For Zn3HgS4 (Cm), I want to know at which thickness of a film with (010) faces the electron affinity equals 3.173 eV to within 0.030 eV. I run SIESTA 5.4.2 with PBEsol+D3(BJ) at a series of settings to find out. The crystal structures used here had already been relaxed with PBE before I ran these calculations. I have set up calculations at 3.9, 5.9, 7.9 and 9.8 Å only. Settings between these values are not possible.

At 5.9 Å I get 3.530 eV. That is too high, but from one run I cannot yet say which way the setting should change. A second run at 9.8 Å gives 3.813 eV. The last step went the wrong way. The next run, at 3.9 Å on the opposite side, gives 3.165 eV. This result lies within the tolerance, and I ended the search at this point.